At which pressure does the lattice parameter a of MgGeN2 (P3m1) come to 3.156 Å, within 0.003 Å? This was determined from PBEsol calculations performed in VASP. Runs are available at 0, 2, 4, 6 and 8 GPa and at no other settings.

The first run was performed at 0 GPa and gave 3.209 Å. It is known that pressure usually shortens the lattice parameters. With the current value too high, the search moved to 4 GPa, where the result was 3.180 Å. A linear estimate based on the last two runs places the target near 7.3 GPa. We therefore calculated at 8 GPa, the closest available setting, and obtained 3.155 Å. With this value inside the tolerance, the search was concluded.

The table below lists all runs described above in the order in which they were carried out.

| pressure (GPa) | a (Å) |
|---|---|
| 0 | 3.209 |
| 4 | 3.180 |
| 8 | 3.155 |